# Results of the density search over crystals of space group P4/mmm that contain sulfur

Among 10 crystals of space group P4/mmm that contain sulfur, I looked for one with a density of 3.80 g/cm³, within 0.10 g/cm³, calculating one at a time with PET-MAD-S 1.6 in UPET 0.3.1.

Here are the known values of the mean atomic mass for all the candidates.

```
candidate	mean atomic mass (u)
Li5CuSO2	18.03
MgZnS2	38.45
MgCdS2	50.21
Cd2SeS	83.96
Sn2SN	70.87
MgHgS2	72.25
SrTi2PbS6	58.29
K4Cd2CS2	50.82
WMoS6	59.02
Ge2Pb2TeSe2S	109.66
```

To choose, I relied on what earlier results show for crystals of space group P4/mmm that contain sulfur: where the mean atomic mass is higher, the density is mostly higher too.

1. Starting with MgCdS2, I got a density of 4.36 g/cm³.
2. To bring the value down, I chose MgZnS2, with a lower mean atomic mass of 38.45 u, and it gave 3.77 g/cm³.

That puts it within the tolerance, so I stopped the search with this crystal.